Target: a maximum atomic spin moment of 0.659 μB ± 0.006 μB for SrCaVO4 (I4mm). Setting varied: strain along [001] under uniaxial stress. Method: PBEsol in GPAW. Runs are available only at -2.4, -1.6, -0.8 and 0 %.

The first run, at -0.8 %, gives 0.702 μB.

The result is above the target. To learn the direction, a run at -1.6 % follows, which gives 0.663 μB.

This is within the tolerance, and the search ends.